We now ask which of 10 crystals of four elements has a maximum zone-centre phonon frequency without LO shift of 694 cm⁻¹, within 30 cm⁻¹. The maximum zone-centre phonon frequency without LO shift is calculated with PBEsol in VASP, one candidate at a time.

The following table gives the mean nearest-neighbour distance for each candidate, as obtained in earlier calculations.

| candidate | mean nearest-neighbour distance (Å) |
|---|---|
| AlAgPtRu (F-43m) | 2.6657 |
| ZrHfGe2O8 (I-4m2) | 1.8109 |
| InPb2SbO6 (P4/mmm) | 2.1546 |
| BaAlGeH (P3m1) | 2.1480 |
| BaHfP2O8 (P-3m1) | 1.6910 |
| MgFePbH6 (F-43m) | 1.7795 |
| BaCaIN (Pmm2) | 2.5758 |
| ScAlB2N4 (P3m1) | 1.6675 |
| Ti4AlSiN2 (P-6m2) | 2.2286 |
| K3Mo2IO7 (P6_3/mmc) | 2.1378 |

The choice is guided by what earlier results show for crystals of four elements. Within this group, a larger mean nearest-neighbour distance mostly comes with a lower maximum zone-centre phonon frequency without LO shift. Our starting candidate is K3Mo2IO7. Its maximum zone-centre phonon frequency without LO shift turns out to be 945 cm⁻¹. The result is above the target. We therefore choose a candidate with a larger mean nearest-neighbour distance, namely Ti4AlSiN2 at 2.2286 Å, and obtain 612 cm⁻¹. The last two results give a linear estimate. The target should lie at a mean nearest-neighbour distance of about 2.2062 Å. Among those left, InPb2SbO6 is closest at 2.1546 Å. It yields 729 cm⁻¹. So the search ends without a match. Taking the results so far together with the rule that guided the search, the crystal we want should have a mean nearest-neighbour distance between 2.1546 Å and 2.2286 Å, yet none of the candidates we have not tried falls in that range. The closest we came was InPb2SbO6, at 729 cm⁻¹.